For Ta10Si3Ge3 (Fmm2), the strain along [001] under uniaxial stress is varied until the density comes within 0.010 g/cm³ of 13.331 g/cm³. All runs use PBE in VASP. Runs are available only at 0, +1, +2 and +3 %.

The first run, at +1 %, gives 13.271 g/cm³.
The last result was too low. The choice of the next setting follows from the fact that stretching a crystal usually lowers its density. That setting is 0 %. It yields 13.334 g/cm³.
This lies close enough to the target of 13.331 g/cm³. The search stops after two runs.
By interpolation, exactly 13.331 g/cm³ corresponds to about +0.05 %.